# Determination of the biaxial strain in the (100) plane yielding a specified density for CoPtRuSi6 (Imm2)

A density of 6.54 g/cm³, within 0.01 g/cm³, was sought for CoPtRuSi6 (Imm2) by varying the biaxial strain in the (100) plane. All runs were performed with PBE in VASP 6.6.1. Only the values -0.75, 0, +0.75 and +1.5 % can be sampled in the calculations.

Initially, a value of 6.60 g/cm³ was obtained at +0.75 %. Because stretching a crystal usually lowers its density, a value that is too high indicates on which side the next setting should lie. Accordingly, +1.5 % was tried, with a result of 6.54 g/cm³. This result is within the tolerance, so the search was concluded.